Task: find the strain along [010] under uniaxial stress at which the uniaxial stress of MoB (Cmcm) reaches -6.85 GPa, within 0.70 GPa. Calculations with r2SCAN in VASP answer this. Runs are possible only at -1.6, -0.8, +0.8 and +1.6 %.

At -0.8 %, the result is -3.49 GPa. More stretching needs more tensile stress. As the value is too high, -1.6 % is the next setting to try. It gives -7.15 GPa. That meets the target within the tolerance. The search stops here after two runs. Exactly -6.85 GPa corresponds to roughly -1.534 %, by interpolation between the runs.